Among 12 crystals that contain arsenic, the one with a density of 3.1 g/cm³, within 0.1 g/cm³, was sought. The density was calculated for one candidate at a time with PET-OMAD-S in UPET 0.3.1. Known values of mean atomic mass for the candidates are given in the table.

| candidate | mean atomic mass (u) |
|---|---|
| Ta3As2P (Cmcm) | 120.6 |
| Ga4AsP3 (Cm) | 55.8 |
| Ca6AsP2I3 (C2/m) | 63.2 |
| Al3SbAsP (Imm2) | 51.4 |
| Al2AsP (Pmm2) | 40.0 |
| GaIn7As8 (Pmm2) | 92.1 |
| Zn4SiPb3As8 (C2) | 94.4 |
| Li2MgZnAs2 (P-4m2) | 42.2 |
| In3BAs4 (R3m) | 81.9 |
| Ga5As2P3 (I-4m2) | 59.1 |
| Al3GaAs2N2 (Fmm2) | 41.1 |
| Ga6SbAs2P3 (C2) | 65.2 |

Earlier results for crystals that contain arsenic show that those with a higher mean atomic mass mostly have a higher density. This relation was used to guide the choice of candidates.

For Ca6AsP2I3, the first candidate, the calculation gave 3.6 g/cm³. The target having been exceeded, Ga5As2P3 was chosen for its lower mean atomic mass of 59.1 u. Its calculation gave 4.7 g/cm³. Contrary to expectation, the result for Ga5As2P3 lies further from the target, so the mean atomic mass alone is not decisive. Further candidates were then calculated. A crystal with a lower mean atomic mass was needed after this high value, and Li2MgZnAs2, at 42.2 u, was calculated, giving 3.9 g/cm³. This result is too high, so a candidate with a lower mean atomic mass was taken next: Al2AsP, with a mean atomic mass of 40.0 u. It gave 3.1 g/cm³. The search was accordingly concluded, this crystal being the one that was looked for.